**Searching among crystals of space group R-3m that contain nitrogen for a chosen density of states near the Fermi level**

Among 14 crystals of space group R-3m that contain nitrogen, I looked for one with a density of states near the Fermi level of 0.491 states/eV per atom within 0.010 states/eV per atom, calculating the density of states near the Fermi level with PBEsol in VASP for one candidate at a time.

The following table gives the previously calculated mean nearest-neighbour distance for each candidate.

| candidate | mean nearest-neighbour distance (Å) |
|---|---|
| Hf4VN5 | 2.196 |
| ScHfN2 | 2.232 |
| LaHfN2 | 2.333 |
| ZrTa2Nb2N5 | 2.192 |
| TaCrN2 | 2.094 |
| Hf3TiN4 | 2.206 |
| NbCrN2 | 2.086 |
| AlSbN2 | 2.185 |
| Hf2W3N5 | 2.183 |
| Hf5C4N | 2.271 |
| Zr4TiN5 | 2.235 |
| HfTi4N5 | 2.127 |
| TiSnN2 | 2.209 |
| HfTiN2 | 2.169 |

I chose candidates using a trend seen in earlier results for crystals of space group R-3m that contain nitrogen: those with a larger mean nearest-neighbour distance mostly have a lower density of states near the Fermi level. I began with NbCrN2 and found a density of states near the Fermi level of 0.513 states/eV per atom. This is too high, so I turned to a crystal with a larger mean nearest-neighbour distance: TaCrN2, whose mean nearest-neighbour distance is 2.094 Å. It gave 0.483 states/eV per atom. This matches the target of 0.491 states/eV per atom within the tolerance, so the search ended here after two runs.